Using MACE-MPA-0 in MACE 0.3.16, we searched for the biaxial strain in the (001) plane at which the mean nearest-neighbour distance of TiNb2MoC2 (Cm) came to 2.131 Å, within 0.001 Å. For this question, the available settings were -4.5, -3, -1.5 and 0 %, and each run used one of these values.

The first setting tried was 0 %, and the result was 2.143 Å. At this point the value was too high. From physics, stretching a crystal usually moves its atoms apart. Following this, -1.5 % was run next and gave 2.137 Å. A linear estimate based on the last two runs gave about -3.0 %. The run at the nearest available setting, -3 %, gave 2.131 Å. Since this lay within the tolerance, no further runs were needed, and three runs had been made in total.

All the runs described above are listed in the table below, in the order in which they were carried out.

```
strain (%)  mean nearest-neighbour distance (Å)
0                                         2.143
-1.5                                      2.137
-3                                        2.131
```